The question for this entry: which of 11 crystals of four elements has a density of 9.56 g/cm³, within 0.20 g/cm³? We calculate the density with PBEsol in VASP, one candidate at a time. The table below lists the mean atomic mass of each candidate, which is already known.

```json
[
  {"candidate": "K2NbSbO6", "structure": "Fm-3m", "mean atomic mass (u)": 39},
  {"candidate": "HfTi2NbO8", "structure": "P2", "mean atomic mass (u)": 41},
  {"candidate": "Ga2InHg3C3", "structure": "P-62m", "mean atomic mass (u)": 99},
  {"candidate": "ZrBN2Cl", "structure": "I-4m2", "mean atomic mass (u)": 33},
  {"candidate": "Zr2HfGeO8", "structure": "P-4m2", "mean atomic mass (u)": 47},
  {"candidate": "Na4AlAgSn2", "structure": "C2/m", "mean atomic mass (u)": 58},
  {"candidate": "TaPb2BiO6", "structure": "Pmm2", "mean atomic mass (u)": 90},
  {"candidate": "Cd2WGeO6", "structure": "R3", "mean atomic mass (u)": 58},
  {"candidate": "SrSc2PbO6", "structure": "P4/mmm", "mean atomic mass (u)": 48},
  {"candidate": "VSbTe2Se2", "structure": "P2/m", "mean atomic mass (u)": 98},
  {"candidate": "LuYAl2O6", "structure": "P2_1/c", "mean atomic mass (u)": 41}
]
```

A useful guide for crystals of four elements: in earlier results, a higher mean atomic mass mostly came with a higher density. We choose candidates with this in mind.

We begin with Zr2HfGeO8 and obtain 7.19 g/cm³. Below target, so we go to TaPb2BiO6, whose mean atomic mass is higher at 90 u. Result: 8.96 g/cm³. Since we fell short, we look for a higher mean atomic mass. VSbTe2Se2, at 98 u, gives 6.33 g/cm³. The result for VSbTe2Se2 moved away from the target, against the rule of thumb, so the mean atomic mass is not all that counts. We carry on with the search. To bring the value up we choose a higher mean atomic mass: Ga2InHg3C3 has 99 u and gives 9.42 g/cm³. That meets the target of 9.56 g/cm³ within the tolerance, and the search stops here.